At which thickness of a film with (110) faces does the band gap of NaF (rock salt) come to 4.978 eV, within 0.004 eV? We answer this with calculations using PBE in FLEUR MaX-R8.1. The structures come from a prior relaxation with PBEsol. The setup permits runs at 6.6, 9.8, 13.1 and 16.4 Å. No intermediate or further settings enter the calculation.

The first run, at 6.6 Å, gives 4.910 eV. The first run uses the outermost setting and returns a value that is too low, so every remaining candidate lies on one side of it. The next run uses 9.8 Å and gives 4.958 eV. The last step goes the right way but not far enough, so we continue to 13.1 Å. It gives 4.980 eV. With this result inside the tolerance around the target of 4.978 eV, the search concludes after three runs.